## SrTi2PbO6 (P4/mmm): dependence of the in-plane stress on biaxial strain in the (001) plane

Target: an in-plane stress of −1.8 GPa (tolerance 0.3 GPa) for SrTi2PbO6 (P4/mmm), adjusted through the biaxial strain in the (001) plane. Method: PBE, GPAW 26.7.0. Within this data set, the setting takes the values -1, -0.5, +0.5 and +1 % only.

At +0.5 %, the first calculation yields 1.6 GPa. The result is too high. The side of the next step is fixed by the fact that more stretching needs more tensile stress, and the run at −1 % gave −3.5 GPa. From a straight line through the previous two runs, the target is expected at about −0.50 %. The next run was therefore made at −0.5 % and gives −1.7 GPa. With this result inside the tolerance, the search is complete. It required three runs.